At which biaxial strain in its plane does ZrTiSn2S8 (single layer) have an ionisation energy of 7.22 eV, to within 0.03 eV? Calculations with HSE06 in VASP are used to answer this. As input, the calculations used structures previously relaxed with PBE. At present, the calculations can be carried out at -3, -1.5, 0, +1.5 and +3 % only.

The search begins at 0 %, which gives 7.10 eV. Next comes +3 %, because the value is too low and one run alone does not tell which way to go. This gives 7.31 eV.

A straight line through the last two runs reaches the target at about +1.7 %. The nearest available setting is +1.5 %, which gives 7.22 eV. The search is complete after three runs, since the value meets the tolerance.